# Finding the biaxial strain in the (0001) plane that gives AlIn3O6 (R3) a chosen mean nearest-neighbour distance

The task is to find the biaxial strain in the (0001) plane at which AlIn3O6 (R3) has a mean nearest-neighbour distance of 1.9910 Å, within 0.0020 Å, using LDA in VASP 6.6.1. The choice is limited to -1.6, -0.8, 0, +0.8 and +1.6 %, since runs are possible only there.

The first result, at 0 %, is 1.9793 Å. So far the result is too low, and stretching a crystal usually moves its atoms apart. The search therefore continues with +0.8 %, giving 1.9868 Å. Through the last two results, a straight line meets the target at about +1.25 %, so the next run is at +1.6 %. It gives 1.9947 Å. Between +0.8 % and +1.6 % no further setting exists, although the target of 1.9910 Å falls between their results. Neither is close enough. +1.6 % comes closest, at 1.9947 Å, and a straight line through both results reaches the target at roughly +1.23 %.